### Finding a prescribed effective hole mass within crystals that contain antimony

Among 11 crystals that contain antimony, we seek one with an effective hole mass of 0.314 mₑ (within 0.030 mₑ). Candidates are calculated singly, with r2SCAN+D3(BJ) in GPAW, until one meets this.

The following table shows the minimum direct gap of the candidates, as found in earlier calculations.

```
candidate	structure	minimum direct gap (eV)
Sb4Se3S3	P2_1/m	1.191
AlBSbAs	R3m	1.511
BiSb3Te2Se4	Pm	0.671
SbSeI	Pnma	1.718
BiSb3Te6	Pm	0.469
AlGa2Sb3	I-4m2	0.894
Bi3SbTe5S	Cm	0.469
BiSb3Te5Se	Cm	0.321
BiSbTe3	C2/m	0.426
AuSbP2Se6	C2	1.398
BiSbS2I2	Pmn2_1	1.991
```

Within crystals that contain antimony, earlier calculations suggest that a larger minimum direct gap usually comes with a larger effective hole mass. That tendency guides which candidate is tried next.

The search begins with BiSbS2I2, for which the calculation gives 0.658 mₑ. That is too high, so the next candidate is a crystal with a smaller minimum direct gap: AuSbP2Se6, whose minimum direct gap is 1.398 eV. It gives 0.810 mₑ. The result for AuSbP2Se6 moved away from the target, against the rule of thumb, so minimum direct gap is not all that counts. The search goes on. As the result lies above the target, the next choice is BiSb3Te6, with a smaller minimum direct gap of 0.469 eV. It gives 0.155 mₑ. Assuming a straight line through the last two results gives an estimated minimum direct gap of 0.695 eV. Of the candidates still open, BiSb3Te2Se4, with 0.671 eV, is closest. It gives 0.310 mₑ. This meets the target: BiSb3Te2Se4 gives 0.310 mₑ, found after four runs.